This memo reports a search for the biaxial strain in the (0001) plane at which HfSeS (P3m1) has a minimum direct gap of 1.23 eV, to within 0.01 eV. All runs use r2SCAN in GPAW 26.7.0. Structures used here had been relaxed beforehand with r2SCAN+D3(BJ). Only the following settings can be checked: -1.5, 0, +1.5 and +3 %.

Starting at 0 % yields 1.33 eV.

That is too high, and one run does not show which way to go. A second run at −1.5 % gives 1.23 eV. This lies within tolerance of the target of 1.23 eV, and the search ends after two runs.